Tuning the band gap of SiGeP2 (single layer) by share of Ge replaced by Sn

The question is at which share of Ge replaced by Sn the band gap of SiGeP2 (single layer) reaches 1.351 eV, within 0.020 eV. We answer it with PBEsol calculations in GPAW with local orbitals. Keep in mind that calculations are possible at 0, 33.3, 66.7, 83.3 and 100 % and at no other settings.

The starting point is 33.3 %, with a result of 1.609 eV. Too high. To learn the direction, we make a second run at 66.7 %, which yields 1.468 eV. The last two runs, joined by a straight line, point to roughly 94 %. At 100 %, the nearest setting available, the result is 1.280 eV. A straight line through the last two runs reaches the target at about 87 %. The nearest available setting is 83.3 %, which gives 1.361 eV. The result is within the tolerance, which completes the search. In total we made four runs.